## The biaxial strain in the (0001) plane at which CdHgSeS (R3m) reaches a desired volume per atom

At which biaxial strain in the (0001) plane does the volume per atom of CdHgSeS (R3m) reach 26.2 Å³, within 0.1 Å³? Calculations with vdW-DF-cx in SIESTA answer this. We can compute the crystal only at -4.5, -3, -1.5 and 0 %.

The first run, at 0 %, gives 26.6 Å³. So far the result is too high, and physics points the way: stretching a crystal usually gives it more volume. The search therefore tries −3 % and obtains 25.9 Å³. A straight line through the last two runs reaches the target at about −1.7 %. The nearest available setting is −1.5 %, and it gives 26.2 Å³. That is within the tolerance, so the search stops here.